At what biaxial strain in the (0001) plane does the mean nearest-neighbour distance of ZnBeS2 (R3m) reach 2.1586 Å, to within 0.0010 Å? Calculations with MS2 in VASP answer the question. Only certain settings are open to the calculations here, namely -1.6, -0.8, 0, +0.8 and +1.6 %.

The opening run is made at 0 % and returns 2.1543 Å. At this point the value is too low. It is well established that stretching a crystal usually moves its atoms apart, so +0.8 % is the sensible next step. It gives 2.1583 Å. That lies within the tolerance, and no further runs are needed.